Searching crystals that contain zirconium for a given bulk modulus

The task is to find, among 12 crystals that contain zirconium, a crystal whose bulk modulus is 165.39 GPa within 6.00 GPa. I run PET-OMAD-S in UPET for one candidate after another.

For each candidate, the formation energy is known from earlier work, and I collect the values in the following table.

```
candidate          formation energy (eV/atom)
ZrTi3C4 (Pm-3m)                        -0.848
Zr2AlWN4 (Cm)                          -1.091
ZrTi2WN2 (Amm2)                        -1.183
ZrTiTa2Si4 (Pm)                        -0.739
ZrNb3Mo2N6 (P3m1)                      -1.031
Zr3Hf2N5 (R-3m)                        -1.969
ZrHfIn (Ima2)                          -0.158
ZrNbW (Imma)                           -0.027
Na2ZrWS4 (P-6m2)                       -1.111
ZrHfPd2Si4 (Pm)                        -0.584
Zr3Ta2C5 (R-3m)                        -0.902
ZrTiN2 (P4/mmm)                        -1.893
```

Among crystals that contain zirconium, earlier results show that a higher formation energy mostly comes with a lower bulk modulus. So I use the formation energy to decide which candidate to try.

I start with Zr3Ta2C5. The calculation gives 248.22 GPa.

The result is above the target. I therefore choose ZrHfIn, with a higher formation energy of -0.158 eV/atom, and get 103.32 GPa.

From a linear estimate through the last two results, I expect the target near a formation energy of -0.477 eV/atom. The closest remaining candidate is ZrHfPd2Si4, at -0.584 eV/atom. It yields 140.77 GPa.

A straight line through the last two results puts the target at a formation energy of about -0.864 eV/atom. Of the candidates left, ZrTi3C4 comes nearest (-0.848 eV/atom), and it gives 228.42 GPa.

I draw a straight line through the last two points and read off a formation energy of about -0.658 eV/atom. Among those left, ZrTiTa2Si4 (-0.739 eV/atom) is nearest, and I get 165.26 GPa.

This is the crystal I was after, which ends the search.